Worked exercise: searching crystals of space group R3m that contain chlorine for a given transverse speed of sound

Which of 10 crystals of space group R3m that contain chlorine has a transverse speed of sound of 1.155 km/s, within 0.100 km/s? The transverse speed of sound is calculated with PET-MAD-S 1.6 in UPET 0.3.1, one candidate at a time. To guide the search, we use the mean atomic mass of each candidate, which is already available:

| candidate | mean atomic mass (u) |
|---|---|
| Cd2AsCl | 83.80 |
| Y2ClF | 58.07 |
| Na2Hf3Cl8 | 66.54 |
| YZrHCl | 54.15 |
| CsKICl | 83.59 |
| NaScNCl | 29.35 |
| CaSnNCl | 52.06 |
| NaAgBrCl | 61.55 |
| Cs2SnBr3Cl3 | 81.18 |
| LiScNCl | 25.34 |

Earlier calculations on crystals of space group R3m that contain chlorine show that the transverse speed of sound mostly decreases as the mean atomic mass increases. This rule, which we apply only to crystals of space group R3m that contain chlorine, guides the choice.

We start with LiScNCl. The calculation gives 3.880 km/s.

Since the value is too high, we look for a higher mean atomic mass. Cs2SnBr3Cl3, at 81.18 u, gives 1.145 km/s.

We have found the crystal we were looking for, which ends the search.